The question is which of 10 crystals of space group P-4m2 has a minimum direct gap of 3.0 eV, within 0.1 eV. The minimum direct gap is calculated for one candidate at a time with HSE06@PBE in GPAW. Structures used here come from an earlier relaxation with PBEsol.

Each candidate's mean atomic mass, known beforehand, appears in the table below.

| candidate | mean atomic mass (u) |
|---|---|
| GaInP2 | 61.62 |
| AlBN2 | 16.45 |
| SnSiO4 | 35.13 |
| GeSnC2 | 53.84 |
| Hf3SnO8 | 65.18 |
| Ga3AlAs4 | 66.98 |
| Al2Ga2SbAs3 | 67.49 |
| NbAlO4 | 30.65 |
| CdHgS2 | 94.28 |
| ZnBeS2 | 34.63 |

Among crystals of space group P-4m2, a higher mean atomic mass has mostly gone with a smaller minimum direct gap in earlier results. The choice of candidates follows this trend. A first calculation, for ZnBeS2, yields a minimum direct gap of 4.2 eV. This is too high, so a crystal with a higher mean atomic mass is next: GeSnC2, with 53.84 u. It gives 2.3 eV. Too low. Next comes SnSiO4, whose mean atomic mass is lower, at 35.13 u, and its result is 3.5 eV. Here the screening comes to an end with no hit. The rule behind the search, together with the results so far, calls for a mean atomic mass between 35.13 u and 53.84 u, and the list of untried candidates holds none in that range. With 3.5 eV, the value for SnSiO4 was the closest.